### Finding a target density among crystals of space group Cmce

This search goes through 9 crystals of space group Cmce until one reaches a density of 16.0 g/cm³ within 0.4 g/cm³. Calculations use r2SCAN in the unnamed plane-wave code, one candidate at a time.

The table below lists the known mean atomic mass for every candidate.

```
candidate  mean atomic mass (u)
Tl                          204
W                           184
Ru                          101
Se                           79
SnO2                         50
Ge                           73
Hf                          178
F                            19
Mg                           24
```

Among crystals of space group Cmce, a higher mean atomic mass has mostly gone with a higher density in earlier results. The search uses this to pick candidates. The first candidate is SnO2, with a density of 6.0 g/cm³. Since the value is too low, we choose W, whose mean atomic mass is higher at 184 u. The result is 15.9 g/cm³. The search therefore ends here, with this crystal as the one sought.